Target for Mg4SiSnO8 (F-43m): a volume per atom of 11.1 Å³, within 0.1 Å³. I vary the share of Mg replaced by Cd and calculate each setting with PBEsol in the unnamed code. My calculations are restricted to 0, 25, 50, 75 and 100 %, so the answer has to come from those runs.

The first setting I try is 100 %. Result: 12.7 Å³. My first run was at one end of the range of settings, and its value came out too high. That leaves only settings on one side, so I ran 50 % next. It gives 11.7 Å³.

From a straight line through the last two runs the target should lie at about 20 %. At 25 %, the closest I can use, I get 11.1 Å³. This is close enough to 11.1 Å³, and the search ends.